# Which of the crystals that contain germanium has the wanted band gap

Among 9 crystals that contain germanium, we looked for one with a band gap of 6.71 eV, within 0.20 eV. The band gap was calculated with HSE06 in VASP 6.6.1, candidate by candidate. The crystal structures had been relaxed with rev-vdW-DF2 before these calculations. We already had the mean atomic mass of all candidates. Here it is.

```
candidate           mean atomic mass (u)
InGe2SbS5 (P3m1)                      60
GeTe (R3m)                           100
MgGe2SnTe5 (P3m1)                    103
Lu2Ge2O5 (P-3m1)                      64
GeF2 (fluorite)                       37
Ge2BiSbO5 (P3m1)                      62
BeGeF4 (Pnma)                         26
GeBi2Sb2I2 (R-3m)                    141
Ge2Sb2Se2S3 (P3m1)                    71
```

Among crystals that contain germanium, a higher mean atomic mass had mostly gone with a smaller band gap in earlier results. We used this to choose.

First came GeBi2Sb2I2. Its band gap was 0.43 eV.

Below the target. A crystal with a lower mean atomic mass was needed. We took GeF2 (37 u), which gave 5.16 eV.

That was too low. So a crystal with a lower mean atomic mass came next: BeGeF4, with 26 u. It gave 6.64 eV.

This crystal met the target of 6.71 eV. The search ended.